This search looked for the pressure that brought the lattice parameter a of AlAs (zinc blende) to 5.64 Å, with a tolerance of 0.01 Å, using MACE-MPA-0 in MACE 0.3.16. The set of settings at which runs could be made was restricted to 0, 1, 2 and 4 GPa.

At 0 GPa, the first run gave 5.72 Å.

Because pressure usually shortens the lattice parameters, a result that was too high indicated which side to search next. The workflow ran 2 GPa and obtained 5.68 Å.

A straight line through the last two runs reached the target at about 4.0 GPa. The nearest setting available was 4 GPa, which gave 5.64 Å.

This was within the tolerance of the target, and the search ended after three runs.